### Search for the pressure that gives V2Ni (antifluorite) the wanted lattice parameter a

Using VASP 6.6.1 with PBE, a series of runs for V2Ni (antifluorite) was made to locate the pressure that gives a lattice parameter a of 5.524 Å to within 0.006 Å. Only the settings 0, 3, 6 and 12 GPa were accessible in the calculations.

The search begins at 0 GPa, where the result is 5.586 Å.

It is known that pressure usually shortens the lattice parameters. With the current value too high, 3 GPa is chosen next and yields 5.552 Å.

From a straight line through the two most recent results, the target should be met at roughly 5.5 GPa. At 6 GPa, the nearest available setting, the result is 5.521 Å.

The result meets the target of 5.524 Å within the tolerance, which ends the search.